At what biaxial strain in the (100) plane does NiB (Cmcm) reach a mean nearest-neighbour distance of 1.868 Å, within 0.003 Å? Calculations with PBEsol in the unnamed code can answer that, as follows. The set of settings is fixed at -3.6, -2.4, -1.2 and 0 %, and runs outside that set are not possible.

A first run at 0 % comes out at 1.935 Å. So far the result is too high, and because stretching a crystal usually moves its atoms apart, the search moves to -2.4 %. That run gives 1.889 Å. From a straight line through the two most recent results, the target should be at about -3.5 %. The run at -3.6 %, as close as possible to that, gives 1.867 Å. That is within tolerance of the target, so the search stops here.